### The pressure at which AsI3 (R-3) reaches a target lattice parameter a

The aim is to find the pressure at which the lattice parameter a of AsI3 (R-3) reaches 7.060 Å, to within 0.010 Å. This is determined from calculations with r2SCAN+D3(BJ) in VASP 6.6.1. Results can only be obtained for 0, 0.5, 1 and 1.5 GPa.

The search begins at 1 GPa, which gives 7.033 Å. At this stage the result is too low. It is known that pressure usually shortens the lattice parameters, so the search moved to 0 GPa, which gave 7.193 Å. With the target between the values found at 0 GPa and 1 GPa, the next run is made at 0.5 GPa, giving 7.095 Å. Neither 0.5 GPa nor 1 GPa gives a result within the tolerance, although the target, 7.060 Å, lies between them. The closer of the pair is 1 GPa, at 7.033 Å. Interpolating linearly between them gives an estimate of about 0.78 GPa.